At which pressure does the lattice parameter a of Li2Te (antifluorite) reach 6.421 Å, within 0.007 Å? Calculations with r2SCAN in VASP are used to find out. The available settings are limited to 0, 0.5, 1 and 2 GPa.

Run one is at 0.5 GPa and comes out at 6.465 Å. The current value is too high. It is known that pressure usually shortens the lattice parameters, so 1 GPa is the sensible next setting. It gives 6.423 Å. This is close enough to 6.421 Å, and the search ends.